Among 11 films that contain selenium, one was sought with an ionisation energy of 4.66 eV, within 0.05 eV. The PBE calculations, run in VASP, took one candidate at a time.

The table below shows the mean nearest-neighbour distance for every candidate, taken from earlier calculations.

```
candidate	crystal structure	film	mean nearest-neighbour distance (Å)
GaPSe4(100)	I-4	9.0 Å	2.26
ZnHg2SeS2(11-20)	P3m1	4.2 Å	2.42
Zn5TeSe2S2(100)	I-4m2	4.0 Å	2.36
Sb4Te3Se3(010)	C2/m	4.1 Å	2.67
GeSn2Te2Se(010)	P2_1/m	6.5 Å	2.75
Zn2CdSe3(010)	Imm2	18.7 Å	2.49
BiSb3Te3Se3(010)	Cm	8.3 Å	2.71
Cs3RbAg2Au6Se6(010)	–	11 Å, Ag at the surface	2.69
SiSe2(110)	I-42d	12.1 Å	2.26
Pb3SeS2(110)	I4/mmm	12.2 Å	2.82
Pb5Se2S3(100)	Imm2	6.4 Å	2.70
```

Earlier results for films that contain selenium showed that those with a larger mean nearest-neighbour distance mostly had a lower ionisation energy, and this guided the choice. The first candidate was GaPSe4(100), with an ionisation energy of 5.83 eV. With the result too high, the next pick was Sb4Te3Se3(010), whose mean nearest-neighbour distance was larger at 2.67 Å. It gave 5.00 eV. That was too high, so the next candidate had a larger mean nearest-neighbour distance: Pb3SeS2(110), with 2.82 Å. It gave 4.49 eV. Joining the last two results with a straight line suggested a mean nearest-neighbour distance near 2.77 Å. GeSn2Te2Se(010), at 2.75 Å, was the nearest remaining choice and gave 4.64 eV. This was the crystal in question, since its value lay within the tolerance of the target.